Which pressure gives ZrNi (Cmcm) the wanted mean nearest-neighbour distance

Finding the pressure at which the mean nearest-neighbour distance of ZrNi (Cmcm) is 2.604 Å, within 0.004 Å, took several PBEsol calculations in ABINIT 10.8.3, which I describe below. I should add that I can only run the calculations at 0, 5, 10 and 15 GPa and at nothing in between.

At 0 GPa, the first calculation came out at 2.616 Å. The value so far was too high, and since pressure usually brings the atoms closer together, the next setting had to lie on the side that corrects this. I chose 5 GPa, which gave 2.595 Å. The search ended without a match. The target of 2.604 Å lies between the results for the neighbouring settings 0 GPa and 5 GPa, but neither comes within the tolerance. 5 GPa is the closer one, giving 2.595 Å. Interpolating linearly between the two, the target would be reached at about 2.9 GPa.